The goal here is to find, among 10 crystals of space group P4/nmm, a crystal with a product of resistivity and mean free path of 9.249 ×10⁻¹⁶ Ω m², within 0.200 ×10⁻¹⁶ Ω m². Each candidate is calculated separately with PBEsol in VASP.

From earlier calculations, the candidates have the following values of volume per atom.

| candidate | volume per atom (Å³) |
|---|---|
| AuRh | 15.3 |
| AgPd | 15.5 |
| TaPd | 16.1 |
| TaNi | 14.1 |
| CuMo | 13.7 |
| ZrS | 17.3 |
| TaPt | 16.4 |
| TaRe | 16.0 |
| ZrAu | 19.3 |
| HfTiGe | 17.8 |

In earlier results for crystals of space group P4/nmm, the volume per atom and the product of resistivity and mean free path mostly rise together, so a larger volume per atom points to a larger product of resistivity and mean free path. This guides the choice.

A first calculation for TaRe gives 10.397 ×10⁻¹⁶ Ω m². That is too high. Moving to a smaller volume per atom, we take AuRh, whose volume per atom is 15.3 Å³. Its result is 9.158 ×10⁻¹⁶ Ω m². That is close enough to 9.249 ×10⁻¹⁶ Ω m², and the search among the crystals is complete.